The question is which of 9 crystals of three elements has a Debye temperature of 179 K, within 20 K. I calculated candidates one at a time using SevenNet-l3i5 in SevenNet. I collected the mean nearest-neighbour distance of the candidates from earlier calculations in this table:

```
candidate  structure  mean nearest-neighbour distance (Å)
MgZn5O6         P31m                               1.9982
Cu2PtIr          R3m                               2.6231
SrPbF4          R-3m                               2.5441
SnPb3Te4       Pm-3m                               3.2662
AlB3P4         P-43m                               2.0052
Ir3Sn2S2        R-3m                               2.4805
Sc4AlN5       I4/mmm                               2.1387
Cd2Ru2O7       Fd-3m                               2.0208
Ga4InSb5          Cm                               2.6986
```

Among crystals of three elements, a larger mean nearest-neighbour distance has mostly gone with a lower Debye temperature in earlier results, so I let that guide which candidate to try.

The search starts at Ir3Sn2S2, whose Debye temperature is 223 K.

That is too high, so next is a crystal with a larger mean nearest-neighbour distance: SrPbF4, with 2.5441 Å. It gives 284 K.

For SrPbF4 the value went the wrong way despite its mean nearest-neighbour distance. The rule of thumb does not hold every time, and I carried on. To bring the value down I chose Cu2PtIr, with a larger mean nearest-neighbour distance (2.6231 Å). It gives 300 K.

The result for Cu2PtIr moved away from the target, against the rule of thumb, so mean nearest-neighbour distance is not all that counts. I continued the search. Since the result is above the target, I picked Ga4InSb5, with a larger mean nearest-neighbour distance of 2.6986 Å. Its result is 183 K.

This is the crystal I was looking for, so the search ends here.